### Screening crystals of four elements by effective hole mass

The task is to find, among 10 crystals of four elements, one with an effective hole mass of 0.48 mₑ, to within 0.04 mₑ. Each candidate needs its own rSCAN calculation in VASP. You start from structures that were already relaxed with LDA.

The table below lists the minimum direct gap of each candidate, taken from earlier calculations.

\begin{tabular}{lrr}
\hline
candidate & structure & minimum direct gap (eV) \\
\hline
Sc2Al3GaN6 & P3m1 & 2.341 \\
Y2Al3GaN6 & P3m1 & 1.664 \\
Ge2SnTe2Se & P3m1 & 0.349 \\
Li5GaTeN2 & P4/mmm & 0.837 \\
Sr4SiIBr3 & P-43m & 0.455 \\
Mg2SiGeN4 & Pc & 4.395 \\
Li5AlTeN2 & P4/mmm & 0.815 \\
La2SnPbO6 & R3 & 3.206 \\
MgZn3HgS5 & R3m & 1.553 \\
La2ScAlO6 & P4/mmm & 3.413 \\
\hline
\end{tabular}

For crystals of four elements, previous calculations show that minimum direct gap and effective hole mass mostly rise together. A larger minimum direct gap thus points to a larger effective hole mass, and we choose accordingly.

La2SnPbO6 comes first, with an effective hole mass of 2.03 mₑ. That is too high, so the next candidate has a smaller minimum direct gap: Ge2SnTe2Se, with 0.349 eV. It gives 0.05 mₑ. A straight line through the two latest results reaches the target at a minimum direct gap of about 0.969 eV. The best match left is Li5GaTeN2 (0.837 eV), and it yields 0.61 mₑ. The last two points suggest, on a straight line, a minimum direct gap of roughly 0.724 eV. Among the remaining crystals Li5AlTeN2 is closest, at 0.815 eV. Its result is 0.60 mₑ. To bring the value down, you take Sr4SiIBr3, with a smaller minimum direct gap (0.455 eV), and obtain 0.50 mₑ. The value is close enough to 0.48 mₑ, so this crystal is the answer.